**Crystals that contain zirconium: search by minimum direct gap**

Among 9 crystals that contain zirconium, one with a minimum direct gap of 0.69 eV (tolerance 0.10 eV) is wanted. Candidates are calculated singly with rVV10 in VASP. The geometries used here were relaxed with PBE in a separate step.

The candidates and their known mean atomic masses are listed here.

```json
[
  {"candidate": "Sr2Zr2Se5O", "structure": "Amm2", "mean atomic mass (u)": 77},
  {"candidate": "ZrO2", "structure": "P4_2/nmc", "mean atomic mass (u)": 41},
  {"candidate": "Sr2ZrTiO6", "structure": "Pmm2", "mean atomic mass (u)": 41},
  {"candidate": "ZrTi3O8", "structure": "Cm", "mean atomic mass (u)": 30},
  {"candidate": "ZrTiSn2O6", "structure": "Pmm2", "mean atomic mass (u)": 47},
  {"candidate": "Ba2ZrTiO6", "structure": "Pmm2", "mean atomic mass (u)": 51},
  {"candidate": "ZrTiPb2O6", "structure": "Pmm2", "mean atomic mass (u)": 65},
  {"candidate": "ZrCdB2O6", "structure": "R-3", "mean atomic mass (u)": 32},
  {"candidate": "NaLi2ZrCuSe4", "structure": "P-42m", "mean atomic mass (u)": 56}
]
```

For crystals that contain zirconium, earlier results link a higher mean atomic mass to a smaller minimum direct gap in most cases. This trend guides which candidate is tried next.

1. The search begins with Sr2ZrTiO6, whose minimum direct gap is 2.89 eV.
2. That is too high, so a crystal with a higher mean atomic mass comes next: ZrTiPb2O6, with a mean atomic mass of 65 u. It gives 2.37 eV.
3. The result is above the target. We move to a higher mean atomic mass and try Sr2Zr2Se5O (77 u), which gives 0.38 eV.

Status: no hit. The results collected so far and the search rule narrow the mean atomic mass of the wanted crystal to between 65 u and 77 u. None of the candidates not yet run lies inside this window. The closest value was 0.38 eV, for Sr2Zr2Se5O.